### Biaxial strain in the (001) plane needed for a given band gap in WMo3Te2Se3S3 (Pm)

For WMo3Te2Se3S3 (Pm), the aim is to locate the biaxial strain in the (001) plane at which the band gap equals 0.27 eV within 0.05 eV. The runs below were done with PBE+D3(BJ) in GPAW. For this question the available runs cover 0, +1.5, +3 and +4.5 % only.

At +4.5 %, the starting point, the calculation yields 0.00 eV.

The opening run sat at the end of the available range and fell short of the target. Only one direction is left to try, so +3 % follows, with a result of 0.16 eV.

A linear estimate from the last two results puts the target near +2.0 %, so the next run is at +1.5 %, the closest setting available, and gives 0.40 eV.

Between the neighbouring settings +1.5 % and +3 % the result passes the target of 0.27 eV, but neither of them lands within the tolerance. The best available is +3 %, which gives 0.16 eV, and a straight line drawn between the two results meets the target at about +2.3 %.